### A search over biaxial strain in the (0001) plane for a chosen density of CrC (WC type)

To find the biaxial strain in the (0001) plane at which CrC (WC type) had a density of 6.40 g/cm³, within 0.01 g/cm³, a series of PBE calculations was run in CP2K. Runs were possible at -3, -2, -1 and 0 % and at no intermediate or further settings.

At -2 %, the first run gave 6.60 g/cm³. The value so far was too high. Since stretching a crystal usually lowers its density, the next run used -1 %, which gave 6.50 g/cm³. A straight line through the last two runs reached the target at about 0.0 %. The nearest available setting was 0 %, which gave 6.40 g/cm³. This met the target within the tolerance, which concluded the search.